Search for a target minimum direct gap among crystals of four elements

The aim is to find, among 17 crystals of four elements, one with a minimum direct gap of 0.895 eV to within 0.100 eV. Candidates are calculated one after another using rSCAN in VASP 6.6.1. For the relaxation of the structures, which was done first, PBEsol was used.

For all candidates, the mean atomic mass is known already, as listed here.

\begin{tabular}{lr}
\hline
candidate & mean atomic mass (u) \\
\hline
HfZn2PbO6 (R3) & 61 \\
Sr2HfTiO6 (I4/m) & 50 \\
Rb2Ge2Br3Cl3 (P-4m2) & 66 \\
Mg2Zn2CdO5 (R3m) & 37 \\
AlGa2Sb2P (I-4m2) & 73 \\
MgZnCdO3 (Cmc2\_1) & 42 \\
K2Ge2Br3Cl3 (P-4m2) & 57 \\
Y2ScAlO6 (P-6m2) & 35 \\
Al2Ga5InSb8 (Cm) & 93 \\
CsRbTeI6 (F-43m) & 123 \\
In2SiGeO7 (Cm) & 40 \\
Sc2GaInN4 (P4/mmm) & 41 \\
Cd4TeSe2S (Pm) & 96 \\
AlIn3As2P2 (Cm) & 73 \\
BaSrZr2O6 (Fm-3m) & 50 \\
Cd2Sn2SeS3 (Pm) & 80 \\
Ca2ZrTiO6 (P4/mmm) & 32 \\
\hline
\end{tabular}

Earlier results for crystals of four elements show that those with a higher mean atomic mass mostly have a smaller minimum direct gap, and this guides the choice. The first candidate is Y2ScAlO6, with a calculated minimum direct gap of 3.590 eV. Since the result exceeds the target, the next candidate is Al2Ga5InSb8, with a higher mean atomic mass of 93 u. Its result is 0.258 eV. The last two results, on a straight line, point to a mean atomic mass near 82 u. Among the candidates not yet calculated, Cd2Sn2SeS3 (80 u) lies nearest and gives 0.374 eV. This is too low, so a crystal with a lower mean atomic mass comes next: AlGa2Sb2P, whose mean atomic mass is 73 u. It gives 0.919 eV. That crystal meets the target of 0.895 eV, and the search stops here.